The question is at which strain along [0001] under uniaxial stress the mean nearest-neighbour distance of Si8Ge3Sn2C3 (P3m1) reaches 2.2056 Å, within 0.0004 Å. I answered it with PBE calculations in the unnamed code. Keep in mind that runs are only possible at -1, 0, +1 and +2 %, so the answer has to be one of those settings.

The first run, at -1 %, gives 2.1977 Å. As the value is too low and stretching a crystal usually moves its atoms apart, the search shifts to +1 %. That run gave 2.2044 Å. Still not there, though the change went the right way. The next run, at +2 %, gives 2.2064 Å. So the search ends without a match. The results for +1 % and +2 % bracket 2.2056 Å, but both are outside the tolerance. The nearest is +2 % at 2.2064 Å, and a linear interpolation suggests the target would be reached at about +1.6 %.